## A worked example: setting the mean nearest-neighbour distance of LiCl (rock salt) through the pressure

We wish to determine the pressure that brings the mean nearest-neighbour distance of LiCl (rock salt) to 2.526 Å, to within 0.006 Å. The calculations are made in Quantum ESPRESSO 7.5 with PBE. The available settings are limited to 0, 2, 4 and 6 GPa, and the answer must be sought among these.

We begin at 0 GPa and obtain 2.575 Å. The current value is too high. From physics we expect the following: pressure usually brings the atoms closer together. Following this, we continue with 4 GPa and obtain 2.490 Å. Assuming a straight line through the two most recent points, we expect the target at about 2.3 GPa. The run at 2 GPa, the nearest available setting, gives 2.528 Å. With this result the target is met within the tolerance. In total the search required three runs.